For Ga3AlAs4 (Cm), the biaxial strain in the (001) plane is changed until the mean nearest-neighbour distance comes to 2.4827 Å, within 0.0008 Å. Method: MACE-MPA-0. Program: MACE 0.3.16. Runs are available only at -1, -0.5, 0, +0.5 and +1 %.

Run 1 at 0 % gives 2.4790 Å. The value is too low, and stretching a crystal usually moves its atoms apart. So +1 % comes next. It gives 2.4861 Å.

A straight line through the two latest runs meets the target at about +0.52 %. At +0.5 %, the nearest setting, the run gives 2.4827 Å. This meets the target of 2.4827 Å. No further runs.